### The strain along [100] under uniaxial stress at which In2Si2O7 (C2/m) reaches the wanted uniaxial stress

In this part we want to find the strain along [100] under uniaxial stress at which the uniaxial stress of In2Si2O7 (C2/m) reaches −2.6 GPa, within 0.5 GPa. To answer this we ran calculations with PBE+D3 in CP2K 2026.2. Our choice was restricted to the settings we could actually run, which were -2.4, -1.2, +1.2 and +2.4 %.

At +1.2 %, the result is 2.3 GPa. So far the value is too high. We know that more stretching needs more tensile stress, so the next step was −2.4 %, which gave −4.7 GPa.

Following a straight line through the two latest points, the target should be at roughly −1.3 %. At −1.2 %, the closest setting available, we get −2.3 GPa. This is close enough to −2.6 GPa, and we are done after three runs.